# Screening crystals that contain nickel by bulk modulus

Among 15 crystals that contain nickel I want to find one with a bulk modulus of 100 GPa, within 4 GPa. The bulk modulus is computed with MACE-MPA-0 in MACE 0.3.16 for one candidate after another.

From earlier calculations I already know the volume per atom of each candidate:

```
candidate,structure,volume per atom (Å³)
CoNiRu2,Pmmm,12.434
FeNi6Pt,Fm-3m,11.773
Ni4Te3Se,P-3m1,17.983
Co2Ni2Cu,Immm,11.142
Fe2CoNi,Cmmm,11.458
SrHfNi4Si4,C2/m,15.007
LuNiPtSi2,I4mm,15.851
Fe3NiN,Pm-3m,10.530
FeCo2Ni4Pd,P-4m2,11.714
Ni2PdSi3,P4mm,12.425
Fe2CoNi,P3m1,11.621
Ni3Pd2Pt3Si4,Pm,13.436
Fe2Ni5Pd4Pt,Pm,13.189
Ti7NiSi8,Cm,14.489
ZrNiO3,R-3,11.822
```

Earlier results for crystals that contain nickel show that those with a larger volume per atom mostly have a lower bulk modulus. I use this to guide my choice. My first choice is LuNiPtSi2, with a result of 149 GPa. Too high, then. I move to Ni4Te3Se, whose volume per atom is larger at 17.983 Å³, and get 99 GPa. That meets the target 100 GPa within the tolerance, so the search ends with this crystal.